I wanted the biaxial strain in the (001) plane at which Si2SnC3 (I-4m2) has a volume per atom of 12.018 Å³, to within 0.030 Å³. To find it, I ran PBEsol in Quantum ESPRESSO 7.5. The only settings available for runs are -2.4, -1.2, 0, +1.2 and +2.4 %.

The first run, at −1.2 %, gives 11.849 Å³.

The result so far is too low. Since stretching a crystal usually gives it more volume, I moved to 0 %, which gives 12.024 Å³. 0 % gives 12.024 Å³, close enough to 12.018 Å³. Done after two runs.